### Finding the strain along [001] under uniaxial stress that gives TiTaNb2Co4 (Amm2) a set transverse strain

The transverse strain of TiTaNb2Co4 (Amm2) depends on the strain along [001] under uniaxial stress. We look for the setting that gives −0.274 %, within 0.060 %. Each run uses PET-MAD-S 1.6 in UPET 0.3.1. The runs exist for -1.6, -0.8, +0.8 and +1.6 %, and for no other settings.

The search starts at +1.6 %, with a result of −0.556 %. Here a crystal that is stretched in one direction usually shrinks across it. Our result is too low, so +0.8 % is the sensible next step. It yields −0.276 %. The result is within the tolerance, so no further run is needed.